This search looks for the biaxial strain in the (001) plane that brings the mean nearest-neighbour distance of HfTiN (Cmmm) to 2.144 Å. A deviation of up to 0.003 Å is accepted. All runs use PBEsol in Quantum ESPRESSO 7.5. The set of possible settings was limited to -1.5, 0, +1.5 and +3 %.

The first run, at +1.5 %, gives 2.136 Å. The result so far is too low. It is known that stretching a crystal usually moves its atoms apart. The next run therefore uses +3 %. It gives 2.144 Å. The tolerance is met, and the search stops after two runs.